Bulk modulus among crystals with the half-Heusler structure

The candidates are 10 crystals with the half-Heusler structure. The goal is a bulk modulus of 94.44 GPa, within 4.00 GPa. We calculate the bulk modulus of one candidate after another, with LDA in SIESTA. The table below gives the mean nearest-neighbour distance for each candidate. The values come from earlier calculations.

```
candidate  mean nearest-neighbour distance (Å)
NbNiSi                                    2.42
YPtBi                                     2.86
LiCdN                                     2.27
HfPtGe                                    2.62
TiNiGe                                    2.40
VFeSb                                     2.47
YNiBi                                     2.74
YPdBi                                     2.85
VCoSi                                     2.31
AlGaAu                                    2.60
```

The rule for crystals with the half-Heusler structure is simple. A larger mean nearest-neighbour distance mostly comes with a lower bulk modulus. So mean nearest-neighbour distance guides the search. Start with NbNiSi. The result is 208.64 GPa. That is too high. So a crystal with a larger mean nearest-neighbour distance is next: YPdBi, with 2.85 Å. It gives 93.51 GPa. So this is the crystal we wanted. It meets 94.44 GPa.